# Finding the share of Ag replaced by Ni that gives Al3Ag2 (P-3m1) a target density

This brief looks for the share of Ag replaced by Ni at which Al3Ag2 (P-3m1) has a density of 4.959 g/cm³, to within 0.030 g/cm³. The calculations use PBE and are run with VASP. For reference, the available settings are 0, 25, 50, 75 and 100 %, and no others.

A first run is made at 0 %. The result is 5.409 g/cm³. A value above the target at the outermost setting leaves settings on one side only. The next, 50 %, yields 5.199 g/cm³. The last step went the right way but not far enough, so the next run is at 75 %, further on. It gives 4.978 g/cm³. This falls within the tolerance, so the search is complete.

All runs described so far appear in the following table, in the order they were carried out.

```
share replaced (%)  density (g/cm³)
0                             5.409
50                            5.199
75                            4.978
```